Work function among films that contain nitrogen

Which of 13 films that contain nitrogen has a work function of 4.68 eV, within 0.04 eV? The work function is calculated with PBEsol in VASP, one candidate at a time. For each candidate, the mean nearest-neighbour distance is known from earlier calculations. The table shows these values.

```
candidate       crystal structure    film  mean nearest-neighbour distance (Å)
Hf3C2N(001)                I4/mmm  20.6 Å                                2.239
HfTaCN(11-20)                 R3m   4.7 Å                                2.150
Zr2VN3(010)                  Immm   4.5 Å                                2.139
ZrV2N3(10-10)               P-3m1   7.8 Å                                1.966
VN(11-20)                 WC type   6.8 Å                                1.968
Ti3MoN2(010)                 Imm2   6.2 Å                                1.999
Zr2NbN3(10-10)              P-3m1  11.0 Å                                2.138
Hf2Ti3N5(001)                Immm  15.3 Å                                2.120
WMoN2(100)                   Imm2   5.7 Å                                2.077
Nb2CN(001)                   Pmmn  12.5 Å                                2.155
MgSiN2(10-10)                R-3m   6.5 Å                                1.893
HfN(10-10)              NiAs type  10.8 Å                                2.207
VMoN2(10-10)                P-3m1   7.2 Å                                2.015
```

The choice is guided by earlier results. For films that contain nitrogen, a larger mean nearest-neighbour distance mostly means a smaller work function.

Ti3MoN2(010) is calculated first and gives 3.59 eV.

Too low. Next comes MgSiN2(10-10), whose mean nearest-neighbour distance is smaller at 1.893 Å. Its result is 4.69 eV.

This crystal is the one we were looking for. The search ends after two runs.